## Finding the pressure that gives MgZnO2 (P-6m2) the wanted minimum direct gap

At which pressure does the minimum direct gap of MgZnO2 (P-6m2) reach 2.02 eV, within 0.01 eV? I answer this question with PBEsol calculations in Elk. The settings at which I am able to carry out runs are 0, 1.5, 3 and 4.5 GPa.

At 0 GPa the calculation gives 1.95 eV. My first run used a setting at the end of the range, and its value came out too low. Only settings on one side remain, so I try 1.5 GPa next, which gives 1.98 eV.

A linear estimate based on the last two runs gives about 3.5 GPa. Since 3 GPa is the nearest setting available, I run it and find 2.01 eV. The result is close enough to the target, so I end the search after three runs.